The search covers 10 crystals of space group Amm2 that contain chlorine, of which one with a formation energy of −0.594 eV/atom, to within 0.040 eV/atom, is required. Each candidate is calculated individually with rev-vdW-DF2 in VASP 6.6.1. The volume per atom of each candidate is known from earlier calculations and is listed below.

| candidate | volume per atom (Å³) |
|---|---|
| ZnNiN2Cl2 | 15.19 |
| Cu2ICl | 20.68 |
| Li2ICl | 24.03 |
| Tl2ICl | 35.49 |
| In2ICl | 33.68 |
| Ag2ICl | 24.10 |
| SnPbSbCl | 30.22 |
| Co2I3Cl3 | 26.75 |
| Au2ICl | 23.12 |
| InAuBrCl | 24.99 |

Earlier results for crystals of space group Amm2 that contain chlorine show that those with a larger volume per atom mostly have a lower formation energy, and this guides the choice of candidates.

The first calculation, for ZnNiN2Cl2, gives a formation energy of 0.177 eV/atom. To lower the result, the search moves to a larger volume per atom, selecting Ag2ICl (24.10 Å³). The value obtained is −0.402 eV/atom. A straight line through the last two results places the target at a volume per atom of about 27.05 Å³. Of the remaining candidates, Co2I3Cl3 comes closest, with 26.75 Å³, and gives −0.599 eV/atom. With this value, the crystal meets the target of −0.594 eV/atom and the search is complete after three runs.